# Dependence of the band gap of Al2GaInO6 (R3) on strain along [11-20] under uniaxial stress

Calculations with HSE06@PBE in GPAW are used to find the strain along [11-20] under uniaxial stress that gives Al2GaInO6 (R3) a band gap of 4.786 eV, with a tolerance of 0.004 eV. Before the calculations, the structures were relaxed using PBEsol. Runs are available at -1.6, -0.8, 0, +0.8 and +1.6 % and at no intermediate or further settings.

The run at 0 % is the first and gives 4.775 eV. Because the value is too low and one point does not give the direction, the next run is at -0.8 %. The result is 4.786 eV. Since this is close enough to 4.786 eV, the search is complete.